The aim here is to find the biaxial strain in the (100) plane at which the density of AgInTe2 (P-42_1m) reaches 6.598 g/cm³, to within 0.010 g/cm³. This was done with calculations using r2SCAN in VASP. In practice, runs were possible at the following settings and no others: 0, +1.5, +3 and +4.5 %.

Starting at 0 % gives a value of 6.827 g/cm³. It is known that stretching a crystal usually lowers its density. As the result up to this point was too high, this pointed towards +3 %, which gave 6.662 g/cm³. A straight line through the last two runs reaches the target at about +4.2 %. The nearest available setting is +4.5 %, which gives 6.597 g/cm³. The result is within the tolerance of the target, so the search finished after three runs.

The following table brings together all of the runs, listed in the order they were completed.

```
strain (%)  density (g/cm³)
0                     6.827
3                     6.662
4.5                   6.597
```